The task is to find the share of Ge replaced by Ti at which the density of Ge2N2O (Cmc2_1) reaches 2.88 g/cm³, within 0.08 g/cm³. Calculations with HSE06 in the unnamed plane-wave code answer it. The search is limited to 0, 25, 50, 75 and 100 %. Runs cannot be made at any other setting.

The opening run uses 25 %. It yields 4.02 g/cm³. That is too high. The direction is not yet known. A second run goes at 50 %. It gives 3.56 g/cm³. The last step went the right way. It did not go far enough. The next run is at 100 %. It gives 2.86 g/cm³. This run at 100 % gives 2.86 g/cm³. That is close enough to 2.88 g/cm³. The search ends here. Interpolation between the runs puts exactly 2.88 g/cm³ at about 98.6 %.